To find the biaxial strain in the (100) plane that gives SrRuO3 (I4/mcm) a density of 6.25 g/cm³ within 0.01 g/cm³, I ran a series of PET-OMat-S calculations with UPET. Only a fixed set of settings could be run, namely -1.2, 0, +1.2 and +2.4 %.

The first run, at 0 %, gave 6.33 g/cm³.

The last result was too high, and because stretching a crystal usually lowers its density, the following run used +1.2 %. It returned 6.25 g/cm³.

This is within the tolerance, so the search ended there after two runs.